**Tuning the volume per atom of In6SbAs3P2 (P31m) by strain along [0001] under uniaxial stress**

This section reports on a search for the strain along [0001] under uniaxial stress at which In6SbAs3P2 (P31m) attains a volume per atom of 28.241 Å³, with a tolerance of 0.020 Å³. All runs use GFN1-xTB in tblite. The available settings are limited to -3, -2, -1 and 0 %, and calculations at intermediate values are not possible.

The initial run was made at 0 % and produced 28.336 Å³. Because stretching a crystal usually gives it more volume, a value that is too high indicates which side of the range to pursue. The run at -1 % was chosen on that basis and yields 28.238 Å³. The result is within the tolerance, so no further runs are required. An interpolation between the runs indicates that a value of exactly 28.241 Å³ corresponds to roughly -0.97 %.